This section records a search among 8 crystals that contain sulfur for one with a refractive index of 1.9, within 0.1. Each candidate was calculated in turn with PBEsol in the unnamed code.

The following table shows, for every candidate, the band gap known from earlier calculations.

```
candidate	structure	band gap (eV)
NaLi2TaSe3S	Cm	2.661
MgZn5S6	Pmm2	2.212
Lu4S5O	C2	2.184
BaS	rock salt	2.038
Be4SO3	P-43m	2.444
Cu2B2SeS3	C2	1.454
Zn2AlAgSe2S2	Fmm2	1.402
GaPSe2S2	C2	1.516
```

For crystals that contain sulfur, earlier results indicate that a larger band gap mostly goes with a smaller value of refractive index, and I chose the candidates with this in mind.

My first calculation was for MgZn5S6. The result is 2.4.

That is too high, so I turned next to a crystal with a larger band gap: NaLi2TaSe3S, whose band gap is 2.661 eV. It gives 1.7.

A straight line through the last two results puts the target at a band gap of about 2.533 eV. Of the remaining candidates, Be4SO3 comes nearest, at 2.444 eV. It gives 2.0.

This crystal meets the target of 1.9, and I ended the search here.